Among 10 crystals of space group P4/mmm, one is sought whose formation energy lies within 0.100 eV/atom of -1.835 eV/atom. Candidates are calculated one after the other, using MACE-MPA-0 in MACE 0.3.16.

The table lists the mean nearest-neighbour distance of each candidate, taken from earlier calculations.

\begin{tabular}{lr}
\hline
candidate & mean nearest-neighbour distance (Å) \\
\hline
ScTaSn2O6 & 2.153 \\
Ti4NiRu5 & 2.621 \\
Ti2ZnPd & 2.734 \\
GaNi3Hg2 & 2.620 \\
FeMo & 2.533 \\
CaNb2PbO6 & 2.187 \\
BaEuTi2O6 & 2.141 \\
Pb2TeSe & 3.207 \\
Mg2ZnSnO4 & 2.257 \\
Mn3Zn4Re & 2.606 \\
\hline
\end{tabular}

The choice is guided by earlier results for crystals of space group P4/mmm. In these, a larger mean nearest-neighbour distance mostly comes with a higher formation energy.

The first candidate is FeMo. Its formation energy comes out at 0.182 eV/atom. Above the target. The search turns to BaEuTi2O6, whose mean nearest-neighbour distance is 2.141 Å, a smaller value. Its result is -3.262 eV/atom. By a straight line through the last two results, the target lies at a mean nearest-neighbour distance of about 2.303 Å. Among those not yet calculated, Mg2ZnSnO4 is closest, with 2.257 Å. Its result is -1.787 eV/atom. The crystal meets the target. No further candidates are needed.